# Finding the pressure that gives BeSe (zinc blende) a chosen elastic constant C12

Our goal: tune the pressure until the elastic constant C12 of BeSe (zinc blende) comes to 59 GPa, to within 3 GPa. Each run is a PET-OMAD-S calculation done in UPET 0.3.1. Keep in mind that runs are possible only at 0, 4, 8 and 12 GPa, and at no other setting.

We begin at 0 GPa, which gives 52 GPa.

Since the first run sat at one end of the range and its value was already too low, there is only one direction left to go. So we move to 4 GPa, which gives 67 GPa.

The target lies between the results for 0 GPa and 4 GPa, which are neighbouring settings, but neither result is within the tolerance. The closest is 0 GPa, with 52 GPa. A straight line between the two results reaches 59 GPa at about 1.9 GPa.